# Pressure as a means of setting the band gap of ZnBeS2 (P-4m2)

At which pressure does the band gap of ZnBeS2 (P-4m2) reach 2.83 eV, within 0.01 eV? Calculations with PBEsol in Quantum ESPRESSO are used to answer this. Calculations are available at 0, 1.5, 3 and 6 GPa and at no other settings.

At 0 GPa, the starting point, the result is 2.92 eV. The first run was placed at one end of the range of settings, and its result came out too high. Only settings on one side are left to try, so the search moves to 3 GPa, which gives 2.84 eV. Here the result agrees with the target of 2.83 eV to within the tolerance, and the search closes after two runs.